# Finding the share of O replaced by S that gives Ba2ZrHfO6 (P4/mmm) the wanted band gap

This search looks for the share of O replaced by S that gives Ba2ZrHfO6 (P4/mmm) a band gap of 4.46 eV, within 0.20 eV. All runs use HSE06@PBE in GPAW. The crystal structures had been relaxed with PBE before these calculations. Runs can only be done at the following settings: 0, 16.7, 50, 91.7 and 100 %.

We start at 100 % and get 1.58 eV. With the first run at one end of the range and its value too low, the remaining choices all lie on one side. Running 50 % gives 2.42 eV.

That moved in the right direction, just not far enough. The next run is at 0 %, with a result of 5.13 eV. A linear estimate based on the last two runs lands at about 12.4 %. The run at the nearest setting, 16.7 %, gives 3.92 eV. The search ends without a match. The target of 4.46 eV lies between the results for 0 % and 16.7 %, which are neighbouring settings, but neither result is within the tolerance. The closest is 16.7 % with 3.92 eV. A straight line between the two results would reach the target at about 9.2 %.

All runs mentioned so far are listed below in the order they were carried out.

```
share replaced (%)	band gap (eV)
100	1.58
50	2.42
0	5.13
16.7	3.92
```